The goal is a mean nearest-neighbour distance of 2.201 Å, within 0.050 Å, and the candidates are 15 crystals of space group R-3m. Calculations with PBE in VASP are done for one candidate at a time. The following table gives the mean atomic mass of every candidate. These values are known beforehand.

| candidate | mean atomic mass (u) |
|---|---|
| Co2NiIr | 92.19 |
| TiSnN2 | 48.65 |
| GaFe3Bi | 89.25 |
| NaBiO2 | 65.99 |
| CeZr | 115.67 |
| Mg4Zn3O7 | 28.95 |
| EuCuO2 | 61.88 |
| Rb2O | 62.31 |
| ZrHf4N5 | 87.52 |
| CoMo | 77.44 |
| HfTaSi2 | 103.90 |
| PbSnS2 | 97.51 |
| KLaTe2 | 108.30 |
| LiSn2As2 | 78.84 |
| LaLuH6 | 39.99 |

For crystals of space group R-3m, earlier results indicate that the mean nearest-neighbour distance is mostly larger where the mean atomic mass is higher. The choice of candidates follows this trend.

First, CoMo is calculated, giving 2.647 Å. This is too high, so the next candidate has a lower mean atomic mass: TiSnN2, whose mean atomic mass is 48.65 u. It gives 2.234 Å. The search ends with TiSnN2, whose value of 2.234 Å meets the target after two runs.